# Finding the share of Ag replaced by Li at which Cu2Ag3Cl5 (C2/m) reaches a set volume per atom

Target: a volume per atom of 20.910 Å³, within 0.100 Å³, for Cu2Ag3Cl5 (C2/m). Setting varied: share of Ag replaced by Li. Method: PBEsol in VASP 6.6.1. Only the settings 0, 33.3, 66.7 and 100 % can be computed.

At 0 %, the first run yields 21.202 Å³. The opening run, at an extreme setting, gave too high a value. That leaves settings on a single side. Next is 66.7 %, with a result of 20.628 Å³. A straight line through the last two runs reaches the target at about 34 %. The nearest available setting, 33.3 %, gives 20.926 Å³. That result meets the target of 20.910 Å³ within the tolerance. The search stops after three runs.

The complete list of runs, in the sequence they were carried out, is given here.

\begin{tabular}{lr}
\hline
share replaced (\%) & volume per atom (Å³) \\
\hline
0 & 21.202 \\
66.7 & 20.628 \\
33.3 & 20.926 \\
\hline
\end{tabular}